Here the goal is a mean nearest-neighbour distance of 2.2398 Å, to within 0.0400 Å, and the candidates are 9 crystals of two elements. Using PBEsol in VASP, we calculate them one at a time.

Here is the known mean atomic mass for each candidate:

```
candidate,mean atomic mass (u)
V3Pt4 (I4/mmm),133.3
K2Se (antifluorite),52.4
Hf3N2 (R-3m),112.7
AgAu (WC type),152.4
LiCu2 (CdI2 type),44.7
MgBe7 (P-6m2),10.9
CrSi (P2_13),40.0
PbSb (WC type),164.5
RhRu7 (P-6m2),101.3
```

The choice is guided by a pattern seen earlier in crystals of two elements. Those whose mean atomic mass is higher mostly have a larger mean nearest-neighbour distance. The first candidate is RhRu7, with a mean nearest-neighbour distance of 2.6249 Å. The result is above the target, so we turn to a crystal with a lower mean atomic mass, namely K2Se (52.4 u), which gives 3.2989 Å. K2Se breaks the rule of thumb. Its result lies further from the target, which shows that the mean atomic mass alone does not decide the outcome. As the result exceeds the target, the next candidate should have a lower mean atomic mass. MgBe7, with 10.9 u, yields 2.2737 Å. This is the crystal we were looking for.